## A search through crystals of three elements for a given elastic constant C11

This search covers 12 crystals of three elements. The goal is an elastic constant C11 of 725.5 GPa, within 20.0 GPa. Candidates are calculated one at a time with MACE-MPA-0 in MACE.

We start from known values. The table shows the mean nearest-neighbour distance of each candidate, taken from earlier calculations.

| candidate | structure | mean nearest-neighbour distance (Å) |
|---|---|---|
| Ta3WC4 | Pm-3m | 2.22 |
| NaGa6Pd | P4/mmm | 2.66 |
| CoRu2Sn | Heusler | 2.67 |
| ZrHfC2 | P4/mmm | 2.34 |
| Zn5Cd2Ni5 | P-3m1 | 2.53 |
| K6BiAs | P4/mmm | 3.61 |
| ZnFeCo2 | P4/mmm | 2.47 |
| Li6NiPb2 | P-62m | 2.74 |
| LiInSe | P4/mmm | 2.71 |
| Co4Ag5Sn3 | P3m1 | 2.66 |
| Al3AsP2 | P3m1 | 2.39 |
| Li2LaAl | Heusler | 3.01 |

For crystals of three elements, earlier results link two properties. A larger mean nearest-neighbour distance mostly comes with a lower elastic constant C11. We pick candidates with this in mind.

1. We start with K6BiAs. The result is 24.9 GPa.
2. The last result is too low. We therefore try ZnFeCo2, whose mean nearest-neighbour distance of 2.47 Å is smaller. This gives 243.9 GPa.
3. Too low. We move to a smaller mean nearest-neighbour distance and choose Ta3WC4 (2.22 Å). The result is 735.1 GPa.

The result is close enough to the target. This crystal is the answer.